**Finding a target effective electron mass among crystals of space group R-3m**

Out of 12 crystals of space group R-3m, we want one whose effective electron mass comes to 0.29 mₑ, with a tolerance of 0.02 mₑ. The effective electron mass is computed with WC in FLEUR MaX-R8.1, one candidate after another. Before running these calculations, we relaxed all structures with PBEsol. Earlier calculations give the band gap for each of the candidates, as listed below.

| candidate | band gap (eV) |
|---|---|
| NaCoO2 | 0.90 |
| Ca2PCl | 1.34 |
| Li4NCl | 1.70 |
| GaInN2 | 0.50 |
| RbLaSe2 | 2.18 |
| Cs2O | 0.99 |
| YScGa2N4 | 1.29 |
| KYO2 | 3.99 |
| Li4AsCl | 0.34 |
| YScAl2N4 | 0.49 |
| Li4PCl | 0.69 |
| KLaSe2 | 2.18 |

For crystals of space group R-3m, earlier results suggest that the band gap and the effective electron mass rise together: a larger band gap mostly means a larger effective electron mass. The choice of candidate follows this rule.

Our first candidate, Ca2PCl, gives an effective electron mass of 0.46 mₑ. Too high. We pick Li4PCl, whose band gap is smaller at 0.69 eV, and obtain 0.32 mₑ. A linear estimate from the last two results points to a band gap of roughly 0.55 eV. The closest candidate left is GaInN2, at 0.50 eV, which gives 0.28 mₑ. This is the one we were looking for, found after three runs.